Finding the biaxial strain in the (100) plane at which TaMoSe4 (Cm) reaches a given in-plane stress

We wish to determine the biaxial strain in the (100) plane for which TaMoSe4 (Cm) has an in-plane stress of -4.809 GPa, allowing a tolerance of 0.400 GPa. Each trial is a calculation with PBE+D3(BJ), carried out in VASP. Only the settings -2, -1, +1 and +2 % may be used for runs. Intermediate values are not accessible.

Starting at -1 %, we obtain -2.197 GPa. As the value found so far is too high and more stretching needs more tensile stress, the search continues with -2 %. The result at this setting is -4.540 GPa. This agrees with the target within the tolerance, and the search concludes.